For ScMn2BiO6 (R3), we want the biaxial strain in the (0001) plane that gives a band gap of 0.477 eV within 0.005 eV. Calculations with LDA+U in VASP settle this. Keep in mind that runs can be done only at -2.4, -1.6, -0.8 and 0 %.

At 0 %, the first result is 0.376 eV. An extreme setting was used first, and the result was too low. The remaining candidates all lie on one side of it. Next is −1.6 %, with a result of 0.447 eV. A straight line through the two latest results hits the target at about −2.28 %. The closest setting is −2.4 %, with a result of 0.479 eV. The result lies within the tolerance, and the search is done after three runs.